The search looks among 13 films with (110) faces for one with an ionisation energy of 7.961 eV ± 0.200 eV. Candidates are calculated one by one with PBE in CP2K. The geometries come from a prior relaxation with r2SCAN. The table below lists the band gap of every candidate, taken from earlier calculations.

| candidate | crystal structure | film | band gap (eV) |
|---|---|---|---|
| Al7As5P2(110) | – | 14 Å, P at the surface | 0.865 |
| LiMgAs(110) | half-Heusler | 8.8 Å | 1.516 |
| Rb2Se(110) | antifluorite | 23.0 Å | 1.546 |
| K2SiF6(110) | Fm-3m | 11.4 Å | 6.937 |
| Si3Ge(110) | Cmcm | 19.0 Å, H-capped | 0.860 |
| Ba2YTaO6(110) | Fm-3m | 6.0 Å | 2.122 |
| ScNiSb(110) | half-Heusler | 4.3 Å | 0.439 |
| AgGaS2(110) | I-42d | 8.2 Å | 1.792 |
| MgSe(110) | zinc blende | 4.2 Å | 3.120 |
| Rb2SiF6(110) | Fm-3m | 12.2 Å | 6.644 |
| Li2VO2F(110) | C2/m | 7.9 Å | 0.501 |
| RbBr(110) | rock salt | 12.4 Å | 3.656 |
| LuPO4(110) | I4_1/amd | 7.2 Å | 4.517 |

Earlier results for films with (110) faces show that those with a larger band gap mostly have a higher ionisation energy. This guides the choice of candidates.

The search begins with LuPO4(110), which gives 7.427 eV.

To bring the value up, Rb2SiF6(110) is chosen for its larger band gap of 6.644 eV. It yields 8.059 eV.

This value matches the target of 7.961 eV within the tolerance, so the search ends with this crystal.